This search goes through 9 films that contain germanium for a work function of 4.17 eV, within 0.02 eV. PBEsol calculations in the unnamed plane-wave code treat one candidate at a time.

The table lists the mean nearest-neighbour distance of each candidate, taken from earlier calculations.

| candidate | crystal structure | film | mean nearest-neighbour distance (Å) |
|---|---|---|---|
| SiGe3SnPb2C(010) | Amm2 | 16.6 Å | 2.352 |
| MnReGe2(001) | P2_1 | 14.4 Å | 2.393 |
| BaMgAlGe2(100) | – | 9 Å, Al at the surface | 2.756 |
| NiPdGe(100) | Pmn2_1 | 7.8 Å | 2.406 |
| YGe3(001) | Cmcm | 7.8 Å | 2.587 |
| TiWSi2Ge2(110) | F222 | 4.1 Å | 2.469 |
| MoGeC2(11-20) | P3m1 | 4.8 Å | 1.963 |
| MnPdGe(10-10) | P-62m | 16.2 Å | 2.537 |
| VMo4Si2Ge(101) | I4/mcm | 8.6 Å | 2.511 |

For films that contain germanium, earlier results link a larger mean nearest-neighbour distance to a smaller work function in most cases, which helps pick the next candidate.

Starting with MnPdGe(10-10) gives 4.53 eV.

That is too high, so the next candidate has a larger mean nearest-neighbour distance: BaMgAlGe2(100), at 2.756 Å. It gives 3.32 eV.

By a straight line through the two latest results, the target lies near a mean nearest-neighbour distance of 2.602 Å. YGe3(001), at 2.587 Å, is nearest and gives 4.16 eV.

The result lies within the tolerance, so this is the crystal being sought.